The question is which biaxial strain in the (100) plane gives Ni4SiGe3 (Pm) a density of 7.404 g/cm³, to within 0.010 g/cm³. I answered it with PBE calculations in CP2K. Runs are only available at 0, +1, +2 and +3 %.

Starting at +2 %: 7.257 g/cm³. The value is too low, and since stretching a crystal usually lowers its density, the next run uses 0 %. It gives 7.407 g/cm³. That meets the target of 7.404 g/cm³ within the tolerance, so no further runs are needed.